Among 14 crystals that contain platinum, we look for one whose maximum zone-centre phonon frequency without LO shift comes to 209.1 cm⁻¹, with a tolerance of 8.0 cm⁻¹. We compute the maximum zone-centre phonon frequency without LO shift candidate by candidate, using HSE06 in the unnamed code. Earlier calculations give the mean nearest-neighbour distance of each candidate, as listed below.

```
candidate     structure  mean nearest-neighbour distance (Å)
Al2CuPt3         P4/mmm                               2.6079
Pt3Re            I4/mmm                               2.7283
PtRu2              Immm                               2.6145
Al2PtIr         Heusler                               2.6226
PdPt3            I4/mmm                               2.7498
PtRu          CsCl type                               2.6619
Fe2PtSn           F-43m                               2.7046
Ta3Pt             Pm-3n                               2.6572
Cd2Pt      antifluorite                               2.7755
Pd3PtSi8          Pm-3m                               2.4899
Al3Pt        Cu3Au type                               2.7632
V2Zn5Pt            C222                               2.7041
Al3Pt5             Cmmm                               2.5926
TaPt2            I4/mmm                               2.7349
```

Among crystals that contain platinum, a larger mean nearest-neighbour distance mostly goes with a lower maximum zone-centre phonon frequency without LO shift, according to earlier results. This guides which candidate I pick next. We begin the search with Fe2PtSn. Its maximum zone-centre phonon frequency without LO shift comes out as 176.2 cm⁻¹. To raise the result, we look for a crystal with a smaller mean nearest-neighbour distance. PtRu, at 2.6619 Å, gives 165.5 cm⁻¹. For PtRu, the result departs from the target, which the rule of thumb does not predict. Other factors besides the mean nearest-neighbour distance play a role, so we continue. With the result below the target, we turn to a smaller mean nearest-neighbour distance. The candidate PtRu2 has a mean nearest-neighbour distance of 2.6145 Å and gives 212.8 cm⁻¹. The search stops here, after three runs, because this crystal meets the target closely enough.